### The density of KNbF6 (P4_2/mcm) as a function of biaxial strain in the (001) plane: work so far

At which biaxial strain in the (001) plane does KNbF6 (P4_2/mcm) reach a density of 2.81 g/cm³, within 0.01 g/cm³? We settle this with PBE calculations done in Quantum ESPRESSO. Only the settings -1, 0, +1 and +2 % are available for runs.

A first run at −1 % yields 2.87 g/cm³. Our current value was too high. Physics helps here: stretching a crystal usually lowers its density. That fixes the side of the next setting, 0 %, and the run there gave 2.84 g/cm³. A straight line through the last two runs reaches the target at about +1.0 %. The nearest setting available is +1 %, and it gives 2.81 g/cm³. The value is within the tolerance, and we stopped the search at this point, after three runs in total.

All runs mentioned above appear in the table below, in the same order in which they were made.

| strain (%) | density (g/cm³) |
|---|---|
| −1 | 2.87 |
| 0 | 2.84 |
| 1 | 2.81 |